To find out which biaxial strain in the (001) plane gives Ba2TiSnO6 (Fm-3m) a volume per atom of 13.794 Å³, within 0.040 Å³, we carry out a series of PET-OMat-S+D3(BJ) calculations in UPET. Calculations are available only at the following settings: -2, -1, 0, +1 and +2 %.

Starting at −1 %, the result is 13.452 Å³. With the result too low, we can rely on a simple physical fact: stretching a crystal usually gives it more volume. The setting that this suggests next is 0 %, and it gives 13.627 Å³. Drawing a straight line through the two most recent results, the target lies at roughly +1.0 %. At the nearest setting, +1 %, the result is 13.804 Å³. The result lies within the tolerance of the target value, so no further runs are needed.